Target: a mean nearest-neighbour distance of 2.0208 Å for Ca2MgZn3O6 (R3), with a tolerance of 0.0009 Å. The setting to vary is the biaxial strain in the (0001) plane, and the calculations use SevenNet-0 in SevenNet 0.13.0. The settings available for the runs are -3, -2, -1 and 0 %, and no others.

Run one is at 0 %. It gives 2.0338 Å. So far the result is too high. We know that stretching a crystal usually moves its atoms apart, so the next run uses -2 %. It gives 2.0212 Å. That is within the tolerance, and the search ends after two runs.